Our question is this: which strain along [1-100] under uniaxial stress brings the uniaxial stress of CuRhO2 (R-3m) to -0.87 GPa, to within 0.20 GPa? To find out, we run calculations with PET-OMAD-S in UPET 0.3.1. We can only run the calculations at the following settings: -1.6, -0.8, +0.8 and +1.6 %. Values in between are not available.

Our first run is at +1.6 %. It gives 1.93 GPa. The value so far is too high. Since more stretching needs more tensile stress, the next run uses +0.8 %, and it gives 0.96 GPa. A linear estimate based on the last two runs points to about -0.71 %. At -0.8 %, the nearest available setting, the result is -0.90 GPa. Good, that lies within the tolerance of the target value. The search ends here.